The aim is a transverse strain of -0.4 % (tolerance 0.1 %) for GeSn5N8 (F-43m), to be reached by varying the strain along [001] under uniaxial stress. Calculations use PET-OMat-S in UPET 0.3.1. Calculations are available only at -3, -1.5, +1.5 and +3 %.

Starting from -3 %, the calculation gives 1.0 %.

The value obtained so far is too high. It is known that a crystal that is stretched in one direction usually shrinks across it, so the search moves to +1.5 % and obtains -0.4 %.

The result is close enough to the target of -0.4 %, so no further runs are needed.